Calculations with PBEsol in VASP 6.6.1 locate the biaxial strain in the (0001) plane that brings the Fermi velocity of ZrMoN2 (R-3m) to 5.193 ×10⁵ m/s, within 0.040 ×10⁵ m/s. Values exist only at -1.5, -0.75, 0, +0.75 and +1.5 %, with no intermediate settings.

At 0 % the result is 4.848 ×10⁵ m/s. The value is too low, and one run does not show which way to go, so +0.75 % is tried next: 4.610 ×10⁵ m/s. By a straight line through the two latest runs, the target lies at about −1.09 %, so −0.75 % is next, giving 5.087 ×10⁵ m/s. The last step went the right way but not far enough, so −1.5 % is next, giving 5.277 ×10⁵ m/s. The target of 5.193 ×10⁵ m/s falls between the results of the neighbouring settings −1.5 % and −0.75 %, and the search ends without a setting that meets it. Linear interpolation suggests about −1.17 %. Of the two, −1.5 % is closer, with 5.277 ×10⁵ m/s.